**Pressure required for a target mean nearest-neighbour distance of InAg3 (Cu3Au type)**

At which pressure does the mean nearest-neighbour distance of InAg3 (Cu3Au type) reach 2.8238 Å, within 0.0060 Å? Calculations with PBEsol in VASP 6.6.1 answer this. Settings other than 0, 5, 10, 15 and 20 GPa are not available.

The search begins at 0 GPa, giving 2.9273 Å. So far the value is too high, and pressure usually brings the atoms closer together. This points to 10 GPa, which gives 2.8518 Å. The last two runs, joined by a straight line, reach the target at about 13.7 GPa. The run at 15 GPa, the nearest setting, yields 2.8243 Å. The target 2.8238 Å is met within the tolerance, which ends the search after three runs.